**Exercise: setting the entropy at 298 K of YSb (rock salt) by changing the share of Sb replaced by P**

Using PET-OMAD-S in UPET, we search for the share of Sb replaced by P at which the entropy at 298 K of YSb (rock salt) equals 28.14 J/(K·mol of atoms) within 0.60 J/(K·mol of atoms). The available runs cover 0, 25, 50, 75 and 100 %, and no other settings.

The first run, at 50 %, gives 34.99 J/(K·mol of atoms).

That is too high. One run does not show which way to go, so the second run is at 25 %. It gives 37.98 J/(K·mol of atoms).

That moved away from the target. We therefore turn around and try 100 %, which gives 28.21 J/(K·mol of atoms).

This is within the tolerance, so the search ends here.